**Tuning the volume per atom of Mg (hcp) by varying the pressure**

This section finds the pressure that gives Mg (hcp) a volume per atom of 21.2 Å³, within 0.2 Å³. All runs used RPBE+D3 as implemented in GPAW 26.7.0. Only 0, 2, 4 and 8 GPa are available as settings for the runs.

The run at 8 GPa gives 19.5 Å³.

It is known that pressure lowers the volume per atom. The result so far was too low, so the next setting was 2 GPa. This gave 22.1 Å³.

From a straight line through the last two results, the target lies at about 4.1 GPa. At 4 GPa, the closest setting, the value is 21.1 Å³.

The search stops here, since the result matches 21.2 Å³ within the tolerance.